Which pressure gives CsInCl4 (P4_2/nmc) a volume per atom of 30.22 Å³, within 0.50 Å³? Runs with SevenNet-l3i5+D3(BJ) in SevenNet settle this. Only 0, 2, 4 and 8 GPa may be used as settings for the runs.

We start at 0 GPa and obtain 37.81 Å³.

The current result is too high. Given that pressure lowers the volume per atom, 4 GPa is the sensible next choice, and it yields 30.21 Å³. This falls within the tolerance, which ends the search.